# Finding a target density among crystals that contain silicon

Goal: a density of 6.579 g/cm³, to within 0.200 g/cm³. The candidates are 13 crystals that contain silicon. SCAN calculations in VASP are run for one at a time. Each candidate comes with a known mean atomic mass:

```
candidate,mean atomic mass (u)
SiGe3 (P-6m2),61
RuSi (P6_3/mmc),65
Si3Sn (R3m),51
Si4GeSn3 (Cm),68
Nb2PtSi2 (Immm),87
Si3C (P-3m1),24
Si2Ge3SnPbC (Pm),76
Si5Ge3 (P-43m),45
HfSi2 (Cmcm),78
RuSi (rock salt),65
SnSiO4 (Pmmm),35
CoNi2Si6 (P-3m1),38
TiSi (Cmmm),38
```

We can use a trend here. Earlier results for crystals that contain silicon show that the density is mostly higher where the mean atomic mass is higher. This points to the next candidate.

For Si3C, the first candidate, the calculation gives 2.722 g/cm³. Below target, so the search turns to a higher mean atomic mass. RuSi (P6_3/mmc) has 65 u and gives 6.498 g/cm³. The result matches 6.579 g/cm³ within the tolerance. The search among the crystals stops here.